Search for a target longitudinal speed of sound among crystals that contain gallium

Which of 11 crystals that contain gallium has a longitudinal speed of sound of 6.55 km/s, within 0.10 km/s? To answer this, the longitudinal speed of sound is computed for each candidate in turn, with r2SCAN in the unnamed code. The table below lists the mean nearest-neighbour distance of each candidate as obtained in earlier calculations.

\begin{tabular}{lr}
\hline
candidate & mean nearest-neighbour distance (Å) \\
\hline
Sc7Ga5Ge6O30 (P1) & 1.844 \\
Al2GaIn3N6 (P31m) & 1.958 \\
GaInO3 (R3c) & 1.974 \\
Ga5AsP4 (I-4) & 2.369 \\
HfZn2Ga (P4/mmm) & 2.797 \\
Ga3AlN4 (Pm) & 1.916 \\
GaIn3Sb4 (P-43m) & 2.743 \\
GaAlAs2 (P-4m2) & 2.456 \\
AlGaIn2O6 (P-6m2) & 1.960 \\
GaBO3 (R-3c) & 1.499 \\
GaInSbP (R3m) & 2.533 \\
\hline
\end{tabular}

For crystals that contain gallium, a larger mean nearest-neighbour distance has in earlier results usually been accompanied by a lower longitudinal speed of sound. The next candidate was selected accordingly.

1. The search begins with Sc7Ga5Ge6O30, which gives 7.39 km/s.
2. The result lies above the target, so GaInO3, whose mean nearest-neighbour distance is larger at 1.974 Å, is calculated next. It yields 6.48 km/s.

Its value lies within the tolerance, and it is thus the crystal sought.